For TiO2 (Fd-3m), find the biaxial strain in the (110) plane that gives a volume per atom of 25.262 Å³, to within 0.020 Å³. You compute each setting with Buckingham in LAMMPS 22 Jul 2025. You can run the calculation only at -2.25, -1.5, -0.75 and 0 %.

The first run, at 0 %, gives 25.496 Å³. So far the result is too high. We know that stretching a crystal usually gives it more volume. This tells us which side to search, and the next run uses -1.5 %, which gives 25.264 Å³. The value is within the tolerance, and the search ends after two runs.